# Target band gap: a search among crystals of space group Pm that contain phosphorus

This workflow searches 12 crystals of space group Pm that contain phosphorus for a band gap of 0.4 eV, accepting results within 0.1 eV. Each candidate is calculated in turn with PBEsol in the unnamed plane-wave code.

The formation energy of each candidate is known from earlier calculations and is listed below.

```
candidate     formation energy (eV/atom)
AlIn3As3P                         -0.244
MnRhB2P2                          -0.167
Al3GaAs2P2                        -0.469
Al3Ga2InP6                        -0.448
AlInAsP                           -0.337
SiGe5P8                            0.201
Ga2SbP                            -0.214
Ga7BP8                            -0.352
Li6AsPO8                          -2.215
Al3In5Sb6P2                       -0.114
Ga6SbAs2P3                        -0.298
Al2Ga4Sb2PN3                      -0.215
```

Among crystals of space group Pm that contain phosphorus, a higher formation energy has mostly gone with a smaller band gap in earlier results. The search uses this to decide which candidate to try.

We begin with SiGe5P8, which gives 0.0 eV. The last result is short of the target, so the search moves to MnRhB2P2, which has a lower formation energy (-0.167 eV/atom). It returns 0.0 eV. As the value falls short of the target, a crystal with a lower formation energy is chosen next. This is Ga7BP8, at -0.352 eV/atom, and the result is 0.9 eV. A straight line through the last two results puts the target at a formation energy of about -0.249 eV/atom. Of the remaining candidates, AlIn3As3P comes closest (-0.244 eV/atom), and it gives 0.3 eV. That matches the target within the tolerance, and the search stops.